**Search for a target minimum direct gap among crystals of space group C2/c**

Which of 9 crystals of space group C2/c has a minimum direct gap of 5.7 eV, within 0.2 eV? The minimum direct gap is calculated for one candidate at a time with PBE in CP2K 2026.2. Structural relaxation preceded the calculations and was done with PBEsol.

For each candidate the mean atomic mass is known beforehand:

```
candidate,mean atomic mass (u)
Cu2PbO2,73.26
LaTaO4,63.98
YTaO4,55.64
Sc2AlN3,26.49
PdP2,56.12
SrC2N2O2,24.52
KNaTiO3,26.33
MgSiO3,20.08
LuTaO4,69.99
```

The choice is guided by earlier results for crystals of space group C2/c, in which the minimum direct gap is mostly smaller where the mean atomic mass is higher. The first calculation, of YTaO4, yields 4.2 eV. Since the value is too low, Sc2AlN3 follows, with its lower mean atomic mass of 26.49 u. The result is 1.6 eV. With Sc2AlN3 the result moved away from the target, so mean atomic mass is an imperfect guide. To raise the result, SrC2N2O2, with a lower mean atomic mass of 24.52 u, is calculated next: 5.7 eV. It is thus the crystal sought, found after three runs.